**Screening crystals that contain vanadium for a target formation energy**

Using LDA in SIESTA, candidates from 12 crystals that contain vanadium are calculated in turn to find a formation energy of -2.57 eV/atom, within 0.10 eV/atom.

Each candidate and its mean nearest-neighbour distance, computed earlier:

```json
[
  {"candidate": "TaVC2", "structure": "P2/m", "mean nearest-neighbour distance (Å)": 2.093},
  {"candidate": "VMoTe2Se2", "structure": "P-6m2", "mean nearest-neighbour distance (Å)": 2.603},
  {"candidate": "VW2CN2", "structure": "Amm2", "mean nearest-neighbour distance (Å)": 2.123},
  {"candidate": "TaVW2O11", "structure": "R3m", "mean nearest-neighbour distance (Å)": 1.780},
  {"candidate": "VO2", "structure": "C2/m", "mean nearest-neighbour distance (Å)": 1.798},
  {"candidate": "HfVCN", "structure": "R3m", "mean nearest-neighbour distance (Å)": 2.125},
  {"candidate": "NbVC", "structure": "P2/m", "mean nearest-neighbour distance (Å)": 2.050},
  {"candidate": "V6PN2", "structure": "P312", "mean nearest-neighbour distance (Å)": 2.003},
  {"candidate": "VMoN2", "structure": "P-3m1", "mean nearest-neighbour distance (Å)": 2.071},
  {"candidate": "VCr3Si4", "structure": "R3", "mean nearest-neighbour distance (Å)": 2.293},
  {"candidate": "Sr2VInO6", "structure": "Fm-3m", "mean nearest-neighbour distance (Å)": 2.063},
  {"candidate": "NbV3SiC3", "structure": "Immm", "mean nearest-neighbour distance (Å)": 2.078}
]
```

For crystals that contain vanadium, earlier calculations found a higher formation energy mostly where the mean nearest-neighbour distance is larger. The next candidate is picked on that basis. A first calculation for HfVCN gives -1.38 eV/atom. The value lies above the target. A smaller mean nearest-neighbour distance is called for, and TaVW2O11, at 1.780 Å, gives -2.59 eV/atom. Found after two runs: this crystal is within the tolerance of the target value.